Which of 13 crystals that contain strontium has an effective hole mass of 2.14 mₑ, within 0.07 mₑ? Candidates are calculated one by one, using PBE in GPAW.

Earlier calculations give the following values of minimum direct gap for the candidates.

\begin{tabular}{lrr}
\hline
candidate & structure & minimum direct gap (eV) \\
\hline
SrCaO2 & P-6m2 & 3.180 \\
SrNbAsO6 & P312 & 2.337 \\
KSrVO4 & Pnma & 3.745 \\
SrTi2PbO6 & I4mm & 2.134 \\
SrCaO2 & R-3m & 3.684 \\
SrAl4PbTe8 & P422 & 1.660 \\
Sr2ZrSnO6 & Amm2 & 2.761 \\
SrTiAl2O6 & R32 & 1.954 \\
SrZrO3 & I4/mcm & 3.714 \\
Na3SrYSe4 & P-43m & 2.566 \\
SrMgF4 & P4/mmm & 5.829 \\
SrMg2SnH8 & P-3m1 & 1.888 \\
Sr7CaHf8O24 & Pm-3m & 3.745 \\
\hline
\end{tabular}

The selection draws on earlier results for crystals that contain strontium, in which a larger minimum direct gap has mostly been accompanied by a larger effective hole mass.

The first candidate is SrAl4PbTe8, with an effective hole mass of 0.63 mₑ. The value falls short of the target. We therefore moved to Na3SrYSe4, whose minimum direct gap is larger at 2.566 eV, and obtained 1.25 mₑ. This is below the target, so a crystal with a larger minimum direct gap was chosen next: SrCaO2 (P-6m2), whose minimum direct gap is 3.180 eV. It gives 0.83 mₑ. Contrary to the rule of thumb, SrCaO2 (P-6m2) took the value further from the target, which shows that more than the minimum direct gap is involved. Next comes Sr7CaHf8O24, chosen for its larger minimum direct gap of 3.745 eV because the last result was too low, and it yields 1.29 mₑ. Next comes SrMgF4, chosen for its larger minimum direct gap of 5.829 eV because the last result was too low, and it yields 2.16 mₑ. This crystal meets the requirement, and no further candidates need checking.